The task is to find the biaxial strain in the (0001) plane that brings the band gap of Si6SnC7 (R3m) to 1.64 eV. A deviation of up to 0.02 eV is accepted. We use LAK in VASP 6.6.1. These calculations start from structures relaxed beforehand with r2SCAN. Only the settings 0, +1, +2 and +3 % are available for runs.

First, a run at 0 %. It gives 1.41 eV. The search started from an extreme setting. That run gave a value that was too low. All remaining settings therefore lie on one side. The next choice was +2 %, which gave 1.64 eV. The value falls within the tolerance. The search took two runs in all.